This section describes a search among 8 films that contain oxygen for an ionisation energy of 8.80 eV, with a tolerance of 0.05 eV. Calculations are performed with SCAN+rVV10 in VASP 6.6.1, one candidate at a time. Relaxed structures from HSE06 served as input for the calculations reported here.

For each candidate, the band gap obtained in earlier calculations is shown below.

```
candidate         crystal structure    film  band gap (eV)
CaSnO3(11-20)                   R-3  11.0 Å          2.847
Sr2ScBiO6(11-20)                R-3  11.6 Å          1.776
TaGaO4(001)                    P2/c   9.9 Å          3.366
LaBiO4(001)                    C2/c  10.3 Å          1.217
ZnGeO3(001)                    Pnma  10.0 Å          1.888
GeO2(101)                  P4_12_12  12.3 Å          3.718
Bi2SeO6(110)                   Ccce  10.7 Å          3.099
Ca2PtO4(100)                   Pbam   8.6 Å          0.490
```

For films that contain oxygen, it is known from earlier results that a larger band gap is mostly accompanied by a higher ionisation energy. This trend is used to select the next candidate.

1. The search starts with ZnGeO3(001), which gives 7.35 eV.
2. This result is below the target, so a crystal with a larger band gap is taken next: Bi2SeO6(110), whose band gap is 3.099 eV. It gives 6.95 eV.
3. The calculation of Bi2SeO6(110) does not follow the rule of thumb, as the result moved away from the target. Other factors besides the band gap are thus involved, and the search continues. A larger band gap is sought in the next candidate because the last result lies below the target. This leads to GeO2(101), with 3.718 eV, which gives 8.81 eV.

This is within the tolerance around the target of 8.80 eV, so this crystal is the one sought. The search is ended after three runs.